This section looks for the biaxial strain in the (0001) plane at which Co2Pd (CdI2 type) has an in-plane stress of 7.022 GPa. A deviation of 0.700 GPa is allowed. The calculations use LDA in VASP 6.6.1. Runs are possible only at the following settings: -1.5, -0.75, +0.75 and +1.5 %.

The first calculation is at -0.75 %. The result is -3.921 GPa.

So far the result is too low. Since more stretching needs more tensile stress, the next setting should be +1.5 %. The run with +1.5 % gives 6.724 GPa. This result is within the tolerance of the target. The search ends here.